Target: a minimum direct gap of 3.416 eV, within 0.100 eV, among 14 crystals that contain gallium. Candidates are computed in turn with HSE06@PBE in GPAW 26.7.0. The structures were relaxed beforehand with PBEsol, a different method. The table gives the known mean atomic mass for every candidate.

| candidate | structure | mean atomic mass (u) |
|---|---|---|
| NbGaO4 | Pmc2_1 | 37.8 |
| Al3Ga5N8 | P3m1 | 33.9 |
| BaHfGa2O6 | I-42m | 55.1 |
| MgGa3InCdO8 | R3m | 42.0 |
| Cs2LiGaH4F2 | C2/m | 38.5 |
| Al3GaSb4 | P-43m | 79.7 |
| Al2Ga3InP6 | R3 | 47.0 |
| Al2GaIn3Sb6 | Cm | 99.9 |
| GaInN2 | I-42d | 53.1 |
| Y2AlGaP4 | Cm | 49.8 |
| GaAlN2 | P4/mmm | 31.2 |
| ZnGaPS | R3m | 49.5 |
| AlGaIn2P4 | P3m1 | 56.3 |
| Al3Ga2Sb2As3 | Cm | 68.9 |

For crystals that contain gallium, earlier results suggest that the minimum direct gap is mostly smaller where the mean atomic mass is higher, so the choice follows the mean atomic mass. Starting with GaInN2, the calculated minimum direct gap is 1.476 eV. Since the result falls short of the target, the next candidate is chosen with a lower mean atomic mass. This is GaAlN2, with a mean atomic mass of 31.2 u, and its calculation yields 3.449 eV. This is the crystal that was wanted, and the search ends.